For MgSnO2 (Pm), the minimum direct gap is to be brought to 1.38 eV within 0.03 eV by choosing the pressure. Runs use optB88-vdW in CP2K. The structures used here were relaxed in advance at the PBE+D3(BJ) level. The choice is restricted to 0, 2.5, 5 and 7.5 GPa.

The first run, at 2.5 GPa, gives 1.57 eV. The value is above the target. With only one run the direction is unclear, so 7.5 GPa is tried next, giving 1.24 eV. A straight line through the last two runs reaches the target at about 5.4 GPa. The nearest available setting, 5 GPa, gives 1.39 eV. That meets the target of 1.38 eV within the tolerance, so no further runs are needed.